The question is which thickness of a film with (001) faces brings the mean nearest-neighbour distance of PdSi (Pmmn) to 2.4395 Å within 0.0010 Å. It is answered by runs with PET-OMAD-S in UPET. Runs are possible only at 5, 10, 15 and 20 Å.

The first run is at 10 Å and gives 2.4221 Å.

The value is too low. A single run gives no direction, so the next try is at 15 Å. The result is 2.4337 Å.

That moved toward the target but stopped short. A run further on, at 20 Å, gives 2.4389 Å.

The target is met at 20 Å, with 2.4389 Å. That took three runs.